Given 14 crystals that contain palladium, we look for one whose maximum zone-centre phonon frequency without LO shift equals 228 cm⁻¹ within 10 cm⁻¹, calculating candidates one by one with SevenNet-l3i5 in SevenNet 0.13.0.

For all candidates, the mean atomic mass is available beforehand:

| candidate | mean atomic mass (u) |
|---|---|
| PdIr3Si3Ge (Pm) | 105.0 |
| Fe2Pd (P6_3/mmc) | 72.7 |
| AuPd2Sn (Ama2) | 132.1 |
| PdRuSi2 (Pmc2_1) | 65.9 |
| AuPdSn4 (P4/mmm) | 129.7 |
| NiPdGe2 (Pmn2_1) | 77.6 |
| PdRuSi2 (P2_1) | 65.9 |
| FePd3 (Cu3Au type) | 93.8 |
| Co3Pd (Imm2) | 70.8 |
| PdPtGe (P-62m) | 124.7 |
| FeNiPdPt (Pmmm) | 104.0 |
| Cd3HgPd3Sn (Pm) | 122.0 |
| CoPd3Si4 (P4mm) | 61.3 |
| Zr3Al3Ag2Pd (P-62m) | 75.2 |

The choice is guided by a trend seen in earlier results for crystals that contain palladium: a higher mean atomic mass mostly comes with a lower maximum zone-centre phonon frequency without LO shift.

A first calculation, for AuPd2Sn, yields a maximum zone-centre phonon frequency without LO shift of 157 cm⁻¹. The result falls short of the target. We therefore choose PdIr3Si3Ge, whose mean atomic mass is lower (105.0 u), and obtain 396 cm⁻¹. A linear estimate based on the last two runs points to a mean atomic mass of about 124.0 u. PdPtGe, at 124.7 u, is the nearest remaining choice and gives 221 cm⁻¹. This crystal is the one sought, and the search ends.